# Formation energy among crystals of space group P4mm

Goal: a formation energy of -1.8397 eV/atom, within 0.1000 eV/atom. Candidates: 9 crystals of space group P4mm. Method: PBEsol in GPAW, one candidate per run. The candidates and their known mean atomic mass are listed here.

| candidate | mean atomic mass (u) |
|---|---|
| Ca2ZrTiO6 | 31.5 |
| AlCu2Ag | 65.5 |
| Li2PbBiP | 92.2 |
| CoCu2Pt | 95.3 |
| TiWGe2 | 94.2 |
| TaNb2VO10 | 41.3 |
| Fe3CoNiPt | 80.0 |
| NaInBrCl | 63.3 |
| CaSn2PbO6 | 58.1 |

We choose by mean atomic mass. For crystals of space group P4mm, a higher mean atomic mass has mostly gone with a higher formation energy. The first candidate is CoCu2Pt. Its formation energy comes out as 0.0055 eV/atom. Too high. Next is CaSn2PbO6, whose mean atomic mass is lower (58.1 u). The result is -1.8245 eV/atom. So this is the crystal we wanted. It meets -1.8397 eV/atom.